This search concerned the pressure needed for SiO2 (P4_12_12) to reach a maximum zone-centre phonon frequency without LO shift of 1183.8 cm⁻¹, within 3.0 cm⁻¹. The maximum zone-centre phonon frequency without LO shift was calculated with PBEsol, using VASP 6.6.1. The calculations were restricted to the settings 0, 1.5, 3 and 6 GPa, and no other values were accessible.

The first run, at 1.5 GPa, gave 1159.1 cm⁻¹. The value was too low. Since one run alone did not show which way to go, a second run followed at 3 GPa, giving 1144.9 cm⁻¹.

A linear estimate from the last two runs put the target at about -1.1 GPa, so the next run was made at the nearest available setting, 0 GPa. It gave 1184.3 cm⁻¹. The search was therefore finished, having reached 1183.8 cm⁻¹ within the tolerance.